**Matching a wanted surface energy among films that contain cadmium**

We look among 11 films that contain cadmium for a surface energy of 0.415 J/m², within 0.010 J/m². The surface energy is computed for a single candidate at a time, using PET-MAD-S 1.6+D3(BJ) in UPET. For each candidate, the mean nearest-neighbour distance comes from earlier calculations. They are listed here.

```
candidate           crystal structure    film  mean nearest-neighbour distance (Å)
CdSe(11-20)                  wurtzite   6.5 Å                                 2.59
CdSnAs2(110)                    I-42d   4.3 Å                                 2.55
ZnCd2SeS2(11-20)                 P3m1   6.2 Å                                 2.40
MgCd3O4(010)                     Amm2   4.3 Å                                 2.03
Cd2HgTe2Se(010)                  Imm2   9.2 Å                                 2.70
ZnCdSeS(010)                   Pmc2_1  21.1 Å                                 2.41
Cd2SeS(100)                    Pmn2_1   8.6 Å                                 2.51
Zn2Cd3Te3S2(11-20)                R3m   8.5 Å                                 2.52
Na4ZnCdS4(001)                   I222   5.4 Å                                 2.57
CdHg4TeSe4(010)                  Imm2   9.0 Å                                 2.62
Cd2PCl(11-20)                    P3m1   6.4 Å                                 2.49
```

The choice follows a trend seen in earlier results for films that contain cadmium. In these crystals, the surface energy mostly falls as the mean nearest-neighbour distance rises. A larger mean nearest-neighbour distance usually means a lower surface energy.

1. Zn2Cd3Te3S2(11-20) comes first. It gives 0.321 J/m².
2. To bring the value up, we need a smaller mean nearest-neighbour distance. Cd2PCl(11-20) has 2.49 Å and gives 0.417 J/m².

This crystal is the one that was sought, and the search stops.